This memo describes a search for the share of Ta replaced by W at which Ta (bcc) has a volume per atom of 16.8 Å³, within 0.1 Å³. Each run is a calculation with rSCAN in GPAW. Only the settings 0, 25, 50, 75 and 100 % can be used for the calculations.

At 25 %, the first calculation gives 17.4 Å³.
The value is above the target. With only one run it is not yet clear which direction lowers it, so the next run is at 50 %, which gives 16.8 Å³.
This meets the tolerance, and no further runs are needed.